Which pressure gives HgTe (zinc blende) a volume per atom of 33.153 Å³, within 0.100 Å³? Runs with PBEsol in VASP are used to find it. Runs are available only at 0, 1, 2 and 4 GPa.

Starting at 0 GPa, the calculation gives 34.605 Å³. The last result was too high. The next setting was chosen on the side indicated by a known effect. That effect is that pressure lowers the volume per atom. With 1 GPa, the value is 33.836 Å³.

The last two runs, joined by a straight line, point to about 1.9 GPa. The next run is at 2 GPa, the nearest setting. It gives 33.163 Å³. This value lies close enough to the target of 33.153 Å³. The search is complete.